### Screening of crystals of space group R3 that contain sulfur for a target density

The task was to find which of 11 crystals of space group R3 that contain sulfur had a density of 4.42 g/cm³, within 0.20 g/cm³. The density was calculated with PBEsol in VASP 6.6.1 for one candidate at a time.

The mean atomic mass of each candidate was already known and is listed in the following table.

| candidate | mean atomic mass (u) |
|---|---|
| Zn3Se2S | 64 |
| AlIn3S6 | 56 |
| Au6SbAsS6 | 112 |
| Ta3MoS6 | 83 |
| Ni4P3S5 | 41 |
| Pt3Se4S2 | 107 |
| Co4Se3S5 | 53 |
| Zn3Al2S6 | 40 |
| Zn3SeS2 | 57 |
| Mg3Zn3Se2S4 | 46 |
| ScAlGaInS6 | 45 |

The choice was guided by earlier results for crystals of space group R3 that contain sulfur, in which a higher mean atomic mass was mostly found together with a higher density. The first candidate was Pt3Se4S2, with a calculated density of 9.33 g/cm³. Because the result was too high, the search turned to a lower mean atomic mass. Mg3Zn3Se2S4, with a mean atomic mass of 46 u, gave 3.50 g/cm³. From a straight line through the last two results, the target corresponded to a mean atomic mass of about 56 u. Among the candidates left, AlIn3S6 was nearest at 56 u. Its result was 4.54 g/cm³. The result was within the tolerance, so this crystal was the one looked for.